### Finding the strain along [100] under uniaxial stress at which Ni2PtRuSi4 (Pm) reaches a target density of states near the Fermi level

At which strain along [100] under uniaxial stress does the density of states near the Fermi level of Ni2PtRuSi4 (Pm) reach 0.293 states/eV per atom, within 0.005 states/eV per atom? Calculations with LDA in FLEUR answer this. Before these calculations, the structures were relaxed with PBE. Calculations can be done at -1.5, 0, +1.5 and +3 % and at no other setting.

The first value, obtained at 0 %, is 0.357 states/eV per atom.
This is too high, and one run does not show which way to go, so a second run is made at +3 %. It gives 0.296 states/eV per atom.
This agrees with 0.293 states/eV per atom to within the tolerance, and the search is complete.